Screening crystals of space group R3 for a target mean nearest-neighbour distance

To find which of 10 crystals of space group R3 had a mean nearest-neighbour distance of 2.35 Å (tolerance 0.03 Å), I calculated the mean nearest-neighbour distance candidate by candidate using VASP with PBEsol. The mean atomic mass of each candidate was already known and is listed below.

```
candidate   mean atomic mass (u)
MgHgSi2S6                  47.34
Mg2ZrTiO6                  28.37
LiMgAgC2O6                 23.56
Na7Pt4Sb                   88.58
Mn2BiSbO6                  53.66
NaLiTaNbO6                 39.98
Mg2SiGeO6                  24.53
Ag3SBr                     87.11
Na5Li3HfO6                 27.35
FeCoSb2O6                  45.43
```

For crystals of space group R3, a higher mean atomic mass had mostly gone with a larger mean nearest-neighbour distance in earlier results. I chose candidates with that in mind.

The first candidate was Na7Pt4Sb, and its mean nearest-neighbour distance came out as 2.73 Å.

That was too high, so I took a crystal with a lower mean atomic mass next: MgHgSi2S6, with a mean atomic mass of 47.34 u. It gave 2.33 Å.

That was within the tolerance of the target, so this crystal was the one I was looking for.